## A search of crystals that contain arsenic for a specified band gap

We search among 10 crystals that contain arsenic for a crystal with a band gap of 0.28 eV, within 0.05 eV. We calculate the band gap for one candidate at a time with r2SCAN+rVV10 in VASP. We relax all crystal structures with r2SCAN before these calculations. For every candidate, the mean atomic mass is already known and appears in the table below.

| candidate | mean atomic mass (u) |
|---|---|
| Zr2SbAs3S12 (Pm) | 50.76 |
| RuAs4 (P2_1/c) | 80.15 |
| Ga4BiAs3 (P-43m) | 89.08 |
| ZnSiAsP (I2_12_12_1) | 49.84 |
| Al2InSbAs2 (Imm2) | 73.40 |
| AlGa2As3 (P3m1) | 65.20 |
| Cd6Sb3As (R-3m) | 111.47 |
| MgGa2As2 (Cmmm) | 62.72 |
| Al2SbAs (R3m) | 62.66 |
| In8AsP7 (Cm) | 75.64 |

The choice of candidates follows a trend seen in earlier results for crystals that contain arsenic. In these, a higher mean atomic mass usually comes with a smaller band gap.

Our first calculation, for Al2SbAs, gives 0.86 eV.

This is too high, so we turn to a crystal with a higher mean atomic mass: RuAs4, with a mean atomic mass of 80.15 u, gives 0.26 eV.

This crystal fulfils the criterion, which concludes the search.